### Searching crystals that contain aluminium for a given maximum zone-centre phonon frequency without LO shift

Here's the question. We have 13 crystals that contain aluminium. Which one has a maximum zone-centre phonon frequency without LO shift of 376.13 cm⁻¹, within 30.00 cm⁻¹? We calculate the maximum zone-centre phonon frequency without LO shift with MACE-MPA-0 in MACE 0.3.16, one candidate at a time.

The table lists the mean atomic mass for each candidate. We have those numbers already.

```json
[
  {"candidate": "Al2Ni3Cu3 (R-3m)", "mean atomic mass (u)": 53},
  {"candidate": "TiNbAl3Co3 (R-3m)", "mean atomic mass (u)": 50},
  {"candidate": "AlGa2As2P (C2)", "mean atomic mass (u)": 58},
  {"candidate": "AlGaIn2Sb4 (P-4m2)", "mean atomic mass (u)": 102},
  {"candidate": "Al2CuPt2 (P3m1)", "mean atomic mass (u)": 102},
  {"candidate": "Ta12AlAgPt2 (P2/m)", "mean atomic mass (u)": 169},
  {"candidate": "AlCu2Mo (F-43m)", "mean atomic mass (u)": 63},
  {"candidate": "Al2GaCo2 (P3m1)", "mean atomic mass (u)": 48},
  {"candidate": "AlH3 (R-3c)", "mean atomic mass (u)": 8},
  {"candidate": "Al2SiGeO7 (Cm)", "mean atomic mass (u)": 24},
  {"candidate": "ScAlGa2O6 (R-3)", "mean atomic mass (u)": 31},
  {"candidate": "Al4NiCu (C2/m)", "mean atomic mass (u)": 38},
  {"candidate": "ScAl3O6 (R3)", "mean atomic mass (u)": 22}
]
```

Here is a useful trend. Among crystals that contain aluminium, when the mean atomic mass is higher, the maximum zone-centre phonon frequency without LO shift is mostly lower. Earlier results show this. We follow it. Start with ScAl3O6. It comes out at 704.03 cm⁻¹. Too high. So next we want a higher mean atomic mass. That's Al2Ni3Cu3, at 53 u. It gives 304.04 cm⁻¹. A linear estimate from the last two results says: mean atomic mass near 47 u. The nearest candidate left is Al2GaCo2, with 48 u. Result: 331.47 cm⁻¹. The value is too low, so we move to a lower mean atomic mass. We take Al4NiCu (38 u) and get 379.32 cm⁻¹. That matches 376.13 cm⁻¹. This is the one. It took four runs.